**Tuning the lattice parameter c of SrSnBr4 (P4/nmm) through the pressure**

I looked for the pressure at which SrSnBr4 (P4/nmm) has a lattice parameter c of 11.23 Å, within 0.03 Å. The runs used rVV10 in the unnamed code. The calculations can only be done at 0, 1, 2, 3 and 4 GPa, so those are the values to pick from.

At 3 GPa, the result was 11.34 Å.

The value so far is too high. We know that pressure usually shortens the lattice parameters. So I tried 4 GPa next. It gives 11.22 Å.

This lies within the tolerance of the target. The search took two runs.